### Screening crystals that contain titanium for a target density of states near the Fermi level

This section searches 8 crystals that contain titanium for one with a density of states near the Fermi level of 1.086 states/eV per atom, within 0.040 states/eV per atom, calculating one candidate at a time with PBEsol+U in VASP.

Known values of mean nearest-neighbour distance, from earlier calculations, are collected in the table below for all candidates.

\begin{tabular}{lrr}
\hline
candidate & structure & mean nearest-neighbour distance (Å) \\
\hline
Ti2Pb2O5 & P4/mmm & 2.1433 \\
TiWO4 & I-4m2 & 1.9614 \\
LuTiSi & P4/nmm & 2.7399 \\
TiAl & CsCl type & 2.7334 \\
YTiSi & P4/nmm & 2.7628 \\
Ca2Ti2O5 & P4/mmm & 2.1091 \\
Sr2Ti2O5 & P4/mmm & 2.1419 \\
TiAlBi2O6 & P4/mmm & 2.0688 \\
\hline
\end{tabular}

For crystals that contain titanium, earlier results point to a trend: a larger mean nearest-neighbour distance mostly comes with a higher density of states near the Fermi level. The choice of candidates follows it.

For LuTiSi, the first candidate, the result is 0.899 states/eV per atom. Since the result is too low, the next candidate has a larger mean nearest-neighbour distance. YTiSi, with 2.7628 Å, gives 1.089 states/eV per atom. That is close enough to 1.086 states/eV per atom, so the search stops after two runs.